Finding the biaxial strain in its plane that gives MoSe2 (single layer) a chosen mean nearest-neighbour distance

At which biaxial strain in its plane does the mean nearest-neighbour distance of MoSe2 (single layer) come to 2.567 Å, within 0.002 Å? This is answered with LAK in VASP. Runs are available only at -2, -1, 0, +1 and +2 %.

A first run is made at 0 %. The result is 2.554 Å.

The next run uses +2 % and gives 2.571 Å. This choice follows from the last result, which was too low, and from the fact that stretching a crystal usually moves its atoms apart.

Since the target lies between the values at 0 % and +2 %, the next run is at +1 %. This gives 2.562 Å.

No setting meets the target of 2.567 Å. It lies between the results for +1 % and +2 %, which are neighbours. Both miss the tolerance. The nearest result is 2.571 Å, from +2 %. Linear interpolation puts the target at about +1.6 %.